### Locating the biaxial strain in the (0001) plane that sets the volume per atom of KZnSb (P-6m2)

The question was at which biaxial strain in the (0001) plane the volume per atom of KZnSb (P-6m2) comes to 32.92 Å³, within 0.10 Å³. We answered it with PET-MAD-S 1.6 calculations in UPET. Calculations are available only at 0, +1.5, +3 and +4.5 %.

We started at 0 % and obtained 31.26 Å³. So far the result is too low. It is known that stretching a crystal usually gives it more volume. The search therefore moves to +1.5 %. There the value is 32.06 Å³.

A linear estimate from the last two runs places the target near +3.1 %. We used the nearest available setting, +3 %, and obtained 32.90 Å³. This lies within the tolerance of the target value. No further runs are needed.